One candidate at a time, PBE calculations in CP2K give the density of 11 crystals of four elements until one reaches 6.397 g/cm³, within 0.200 g/cm³.

Already at hand is the mean atomic mass of every candidate:

| candidate | structure | mean atomic mass (u) |
|---|---|---|
| Sr2CrAuO4 | P4/mmm | 61.03 |
| RbLaTi2S6 | P4/mmm | 51.25 |
| ZrWSi2Ge2 | C2 | 79.42 |
| NaHfCuN2 | P-4m2 | 58.61 |
| AlIn2SbAs2 | Imm2 | 88.04 |
| Na2Li2SeO | R-3m | 25.81 |
| ZrHf2NiSi4 | Pm | 77.40 |
| In2B2SbN3 | Amm2 | 51.88 |
| HgPbTeSe | Pmm2 | 153.59 |
| TiPbSeO2 | P4/mmm | 73.21 |
| B7As2P3N2 | Imm2 | 24.75 |

For crystals of four elements, a higher mean atomic mass has mostly come with a higher density in earlier results, and the choice uses this.

1. ZrHf2NiSi4 comes first, with a density of 7.710 g/cm³.
2. The last result is above the target, so the search moves to a lower mean atomic mass. In2B2SbN3, with 51.88 u, gives 3.966 g/cm³.
3. Linear estimate from the last two results: a mean atomic mass near 68.45 u. Of the remaining candidates, TiPbSeO2, at 73.21 u, comes nearest. Result: 7.168 g/cm³.
4. The last two points suggest, on a straight line, a mean atomic mass of about 68.07 u. With 61.03 u, Sr2CrAuO4 is the closest remaining choice, giving 6.710 g/cm³.
5. To bring the value down, the next candidate has a lower mean atomic mass: NaHfCuN2 (58.61 u). It returns 6.248 g/cm³.

The search ends here, after five runs. This crystal is the one sought.